Finding a crystal with a chosen ionisation energy among films that contain lead

The aim is to find, among 8 films that contain lead, one with an ionisation energy of 5.20 eV within 0.01 eV. Candidates are calculated one at a time with HSEsol in VASP. The structures used were those relaxed previously with PBE, a separate method.

From earlier calculations, the candidates have the following values of band gap.

| candidate | crystal structure | film | band gap (eV) |
|---|---|---|---|
| Sn2PbS3(10-10) | P-3m1 | 14.5 Å | 1.17 |
| SnPb4SeS4(100) | I4mm | 8.5 Å | 1.73 |
| PbSnS2(11-20) | R-3m | 8.4 Å | 1.66 |
| SnPb2SeS2(11-20) | P3m1 | 6.4 Å | 0.89 |
| Sn2Pb3Se3S2(11-20) | R-3m | 8.6 Å | 1.55 |
| Pb2TeSe(11-20) | R-3m | 9.0 Å | 1.51 |
| SnPbTeS(11-20) | R3m | 4.4 Å | 1.80 |
| CsPbI3(010) | Pnma | 4.9 Å | 3.81 |

Earlier results for films that contain lead show that those with a larger band gap mostly have a higher ionisation energy. This guides the choice of candidates.

First, SnPb2SeS2(11-20) is calculated, giving 4.73 eV.

The value lies below the target. The next candidate has a larger band gap: Sn2Pb3Se3S2(11-20), at 1.55 eV, which gives 5.04 eV.

The last two results, joined by a straight line, point to a band gap near 1.89 eV. The closest remaining candidate, SnPbTeS(11-20) (1.80 eV), gives 5.21 eV.

The crystal therefore meets the requirement, and the search stops after three runs.